This section determines the strain along [001] under uniaxial stress for which AlBAs2 (I2_12_12_1) has a minimum direct gap of 1.17 eV, with a tolerance of 0.02 eV. The calculations were done with VASP 6.6.1 at the r2SCAN level. Runs are limited to -3, -2, -1 and 0 %.

A first calculation at 0 % yields 1.20 eV.

Because the first run was made at an end setting and gave a value above the target, the search can continue on one side only. The next run uses -1 % and gives 1.12 eV.

The search ends without a match. Between the adjacent settings -1 % and 0 % the result crosses the target of 1.17 eV, yet both results lie outside the tolerance. Best result: 1.20 eV, at 0 %. Estimated setting for 1.17 eV by linear interpolation: about -0.4 %.